The question addressed here is which strain along [001] under uniaxial stress gives Co2SiGe (P2_1) a density of 8.036 g/cm³, with a tolerance of 0.006 g/cm³. The answer is obtained from PBEsol calculations in VASP 6.6.1. Runs can be carried out at -1.2, 0, +1.2 and +2.4 % only.

At +2.4 %, the starting point, the calculation returns 8.000 g/cm³.

At this stage the result is too low. It is known that stretching a crystal usually lowers its density. The search therefore moves to +1.2 %, where the calculated value is 8.040 g/cm³.

This value agrees with the target of 8.036 g/cm³ within the tolerance, so no further run is required.

The setting at which the value would equal 8.036 g/cm³ exactly is, by interpolation, about +1.32 %.